Goal of this workflow: among 11 crystals of space group P-3m1, find one whose density is within 0.3 g/cm³ of 12.3 g/cm³. The candidates are calculated one at a time in the unnamed plane-wave code at the PBE level.

The following table gives the mean atomic mass of each candidate, known before the search starts.

```
candidate  mean atomic mass (u)
B5As2                      29.1
Hf3C2                     111.9
La2Hf2O                   130.2
Ba3TaH9                    46.3
Zn5O2                      51.3
Si2C3                      18.4
Ru2C3                      47.6
Sb2Se3                     96.1
Se3O2                      53.8
Li2Cl3                     24.0
Zn4O                       55.5
```

Previous results for crystals of space group P-3m1 show density mostly increasing with mean atomic mass, so the candidates are chosen with that in mind. To begin, we calculate Zn5O2 and obtain 5.7 g/cm³. That is too low, so we move to a crystal with a higher mean atomic mass: Hf3C2, at 111.9 u. It gives 12.4 g/cm³. Since the value is within the tolerance, this is the crystal the search was meant to find.